**Share of Sc replaced by Mg as a control on the density of Sc (hcp)**

I now ask what share of Sc replaced by Mg brings the density of Sc (hcp) to 1.947 g/cm³, allowing a tolerance of 0.070 g/cm³. To find out, I carried out a series of PBEsol calculations in VASP 6.6.1. The available data are limited to the settings 0, 25, 50, 75 and 100 %.

A first calculation at 100 % yields 1.794 g/cm³.
I began at one end of the range of settings, and the result there was too low. All remaining candidates lie on the opposite side, so the second run uses 75 %. It gives 2.138 g/cm³.
I have to conclude that none of the available settings is within the tolerance. The results for the neighbours 75 % and 100 % bracket the target of 1.947 g/cm³. Of these, 100 % comes closest, giving 1.794 g/cm³. A straight line through the two results would meet the target at roughly 89 %.